### Search among films that contain germanium for a target work function

Among 12 films that contain germanium, which one has a work function of 3.88 eV, within 0.04 eV? r2SCAN calculations in the unnamed code are run for one candidate at a time. Known mean nearest-neighbour distance, taken from earlier calculations, per candidate:

| candidate | crystal structure | film | mean nearest-neighbour distance (Å) |
|---|---|---|---|
| HfPtGe2(010) | Pmn2_1 | 11.5 Å | 2.607 |
| Ti2NiIrGe2(100) | Pmn2_1 | 7.7 Å | 2.425 |
| Th2SiGe(010) | Pmc2_1 | 17.6 Å | 2.893 |
| CoIrSiGe(100) | P2_1 | 18.4 Å | 2.316 |
| NiPtSiGe(010) | Pmn2_1 | 10.8 Å | 2.371 |
| YRh2Ge2(100) | I4/mmm | 4.1 Å | 2.467 |
| ZrPtGe2(100) | Pmn2_1 | 4.1 Å | 2.620 |
| CoCuGe2(100) | Pmn2_1 | 3.5 Å | 2.339 |
| TiVGe4(110) | F222 | 8.5 Å | 2.529 |
| SrAlGe(11-20) | – | 11 Å, Al at the surface | 2.759 |
| LuNi2Ge2(100) | I4/mmm | 6.0 Å | 2.408 |
| VNi4Si2Ge(100) | – | 9 Å, V at the surface | 2.316 |

For films that contain germanium, earlier results indicate that the work function is mostly smaller where the mean nearest-neighbour distance is larger. The search uses this to decide which candidate to try.

TiVGe4(110) is calculated first. It gives 4.04 eV.

Above the target. A larger mean nearest-neighbour distance is needed, so HfPtGe2(010) comes next, with 2.607 Å. Its result is 3.87 eV.

This is the crystal searched for. The search ends.